Identification of a crystal with a given volume per atom among crystals of space group Pnma

The target is a volume per atom of 7.90 Å³, with a tolerance of 0.90 Å³, and the candidates are 14 crystals of space group Pnma. Their volume per atom is calculated individually with PET-OMat-S in UPET. Known values of the mean atomic mass for the candidates are as follows.

| candidate | mean atomic mass (u) |
|---|---|
| Ni2Si | 48.49 |
| YScO3 | 36.37 |
| CaGaPt | 101.63 |
| Co2P | 49.61 |
| MgSiO3 | 20.08 |
| CdSnO3 | 55.82 |
| YNiO3 | 39.12 |
| MnSeO3 | 36.38 |
| Ca3Au | 79.30 |
| Ba2WO5 | 67.31 |
| Ca2Pb | 95.79 |
| SrMgO2 | 35.98 |
| GaPO4 | 27.45 |
| CaF2 | 26.02 |

Within crystals of space group Pnma, those with a higher mean atomic mass have in earlier results mostly shown a larger volume per atom. The next candidate is chosen with this in mind.

CaGaPt is calculated first and gives 20.40 Å³. Too high a result calls for a lower mean atomic mass. The candidate CdSnO3, at 55.82 u, gives 12.68 Å³. A linear estimate from the last two results puts the target near a mean atomic mass of 27.46 u. The closest remaining candidate is GaPO4, with 27.45 u, which yields 11.04 Å³. The value lies above the target. Choosing a lower mean atomic mass, the next candidate is MgSiO3 at 20.08 u, giving 8.39 Å³. With 8.39 Å³, MgSiO3 satisfies the target, and the search is complete after four runs.